Finding a crystal with the wanted shortest interatomic distance among crystals with the cubic perovskite structure

I looked for a crystal among 11 crystals with the cubic perovskite structure with a shortest interatomic distance of 2.68 Å, give or take 0.04 Å. Each candidate was calculated in turn with PBE in the unnamed code. For each candidate the mean atomic mass is already known and given here.

| candidate | mean atomic mass (u) |
|---|---|
| TlSnCl3 | 85.9 |
| RbGeF3 | 43.0 |
| KMnBr3 | 66.7 |
| BaSnO3 | 60.8 |
| KSrCl3 | 46.6 |
| MnTlBr3 | 99.8 |
| PbTiO3 | 60.6 |
| RbHgI3 | 133.4 |
| TlPbF3 | 93.7 |
| SrSnS3 | 60.5 |
| CsPbBr3 | 116.0 |

I chose the next candidate using a trend from earlier results for crystals with the cubic perovskite structure: where the mean atomic mass is higher, the shortest interatomic distance is mostly larger as well.

For CsPbBr3, the first one I calculated, the shortest interatomic distance is 3.00 Å. Since the result is above the target, I picked TlSnCl3, with a lower mean atomic mass of 85.9 u. Its result is 2.79 Å. From a linear estimate over the last two runs, the mean atomic mass should be about 70.1 u. The closest remaining candidate is KMnBr3 at 66.7 u, which gives 2.68 Å. That is close enough to 2.68 Å, so the search ends with this crystal.